The aim is a crystal with an effective electron mass of 0.285 mₑ, within 0.010 mₑ, chosen from 16 crystals that contain germanium. Candidates are calculated one by one with rev-vdW-DF2 in VASP. Here is the band gap of each candidate, as found in earlier calculations.

```
candidate	structure	band gap (eV)
Sc2Ge2Se5	P-3m1	0.8
Ge4Te2SeS	Cm	0.4
GeSnI2F2	R-3m	1.1
Ge3Sn5O8	Cm	1.4
Ge7SnTe3Se5	Pm	0.4
SiGe3S8	I-42m	0.9
GeBiSbTe4	P2/m	0.4
GeBiSbTe4	P2_1/m	0.4
Ge4Sn4Te2Se5S	Pm	0.6
GeBi3SbTe7	P3m1	0.3
Ge2Sb2S5	P-3m1	0.4
Ge3SnSe4	P-1	0.7
MgGeO3	Pnma	3.0
MgGeO2	Amm2	1.0
GePbS2	Pmc2_1	1.1
Ge7SnSe6S2	Pm	0.6
```

Within crystals that contain germanium, earlier results point to a trend: the band gap and the effective electron mass mostly increase together. I choose the next candidate with this in mind.

For GeBiSbTe4 (P2/m), the first candidate, I find 0.120 mₑ. The result is too low. The next candidate should have a larger band gap, so I take Ge3Sn5O8, with 1.4 eV, and obtain 0.382 mₑ. A straight line through the last two results puts the target at a band gap of about 1.0 eV. Of the crystals left, MgGeO2 comes nearest, at 1.0 eV, and it gives 0.445 mₑ. This goes against the rule of thumb: MgGeO2 takes me further from the target. So the band gap is not the whole story, and I keep going. Since the value lies above the target, I choose a crystal with a smaller band gap. This is Ge4Sn4Te2Se5S (0.6 eV), which gives 0.266 mₑ. The value falls short, so I look for a larger band gap and pick Ge3SnSe4, at 0.7 eV. Its result is 0.220 mₑ. The rule of thumb does not hold for Ge3SnSe4, whose result moved away from the target. Evidently the band gap is not everything. The search goes on. Since the value lies below the target, I choose a crystal with a larger band gap. This is SiGe3S8 (0.9 eV), which gives 0.280 mₑ. That is within the tolerance, so this is the crystal I was looking for.